Runs with GLLB-SC in GPAW 26.7.0 are used to find the share of Te replaced by Se at which the effective hole mass of BeTe (zinc blende) equals 0.295 mₑ within 0.005 mₑ. Before these calculations, the crystal structures had been relaxed with PBEsol. Calculations are available only at the following settings: 0, 25, 50, 75 and 100 %.

A first calculation at 75 % yields 0.355 mₑ. The result exceeds the target. A second run at 50 %, needed to find the direction, yields 0.328 mₑ.

A straight line through the last two runs reaches the target at about 19 %. The nearest available setting is 25 %, which gives 0.312 mₑ. The direction was right, the step too small. A run at 0 %, further on, gives 0.295 mₑ. That falls within the tolerance, which ends the search. It took four runs in total.

The following table summarises each of these runs in the order in which they were made.

| share replaced (%) | hole mass (mₑ) |
|---|---|
| 75 | 0.355 |
| 50 | 0.328 |
| 25 | 0.312 |
| 0 | 0.295 |